We want to find the share of S replaced by Se at which PtSnS4 (single layer) has a lattice parameter a of 3.707 Å, give or take 0.009 Å. The runs use PBEsol in CP2K 2026.2. Only the following settings are available for runs: 0, 25, 62.5, 87.5 and 100 %.

Running at 100 % first, we obtain 3.790 Å. With the first run at the end of the range already too high, every remaining candidate lies on one side. The workflow picks 87.5 % and obtains 3.763 Å. Drawing a straight line through the last two points puts the target near 62 %. We run at 62.5 %, the closest setting we can use, and get 3.710 Å. This is within the tolerance of the target, so the search stops here.